The question here is which of 11 crystals of space group Imm2 has a mean nearest-neighbour distance of 2.58 Å, within 0.03 Å. The mean nearest-neighbour distance is calculated with PBE+D3 in CP2K, one candidate at a time.

Before the search, we already know the mean atomic mass of each candidate, as listed below.

| candidate | mean atomic mass (u) |
|---|---|
| Ge2N2O | 37.85 |
| In3AsP2 | 80.22 |
| Ge2Sn | 87.99 |
| MgSiO3 | 20.08 |
| Al3Ga2Sb4As | 78.24 |
| Si3GeC2 | 30.15 |
| In3As2N | 84.72 |
| B3PN2 | 15.24 |
| Cd3Te2Se | 111.90 |
| Al2Ga3Sb3P2 | 69.04 |
| Al2Ga3Sb3As2 | 77.83 |

For crystals of space group Imm2, earlier results suggest that a higher mean atomic mass usually comes with a larger mean nearest-neighbour distance, and the search follows this.

1. The search begins with Cd3Te2Se, and the result is 2.72 Å.
2. Since the result exceeds the target, the next choice is Ge2Sn, whose mean atomic mass of 87.99 u is lower. It yields 2.57 Å.

This is the crystal we were looking for, and the search ends here.